**Which of the crystals of space group R-3m that contain fluorine has the wanted volume per atom: work so far**

Among 15 crystals of space group R-3m that contain fluorine, we want one with a volume per atom of 8.58 Å³, accepting a deviation of up to 0.60 Å³. The candidates are run one by one with PET-MAD-S 1.6 in UPET 0.3.1.

To guide the choice, the table gives the mean atomic mass of every candidate, which we already have.

```
candidate   mean atomic mass (u)
Cd2NF                         64
LiHF2                         11
Li4CuF5                       19
LiAgSb2F12                    37
KLuF4                         48
Na4AsF                        31
BaSrI2F2                      86
CaCdF4                        38
NaAsF4                        29
Ga2SbF                        70
BaCdF4                        54
Ag4AsF                        88
KClF2                         28
BaCdCl2F2                     60
AlGaCu6F12                    35
```

Earlier results for crystals of space group R-3m that contain fluorine show that those with a higher mean atomic mass mostly have a larger volume per atom. We use this to guide the choice of candidates.

For the first candidate, Ag4AsF, the result is 17.32 Å³. The target lies lower, so we went to a crystal with a lower mean atomic mass: BaCdF4, at 54 u, which gives 16.22 Å³. Too high. We therefore moved to a lower mean atomic mass and took Li4CuF5, with 19 u. It yields 8.60 Å³. This crystal meets the target within the tolerance, so no further candidates were needed after three runs.